Goal: a band gap of 3.181 eV (within 0.050 eV) for Ge3N4 (P31c), to be reached by adjusting the biaxial strain in the (0001) plane. All runs used r2SCAN in GPAW. Runs were possible only at -2, -1, 0, +1 and +2 %.

First run at 0 %: 2.783 eV. Too low. With only one point the direction was not known, so a second run followed at -2 %, giving 3.204 eV. This result was close enough to the target of 3.181 eV, within the tolerance, and the search was finished.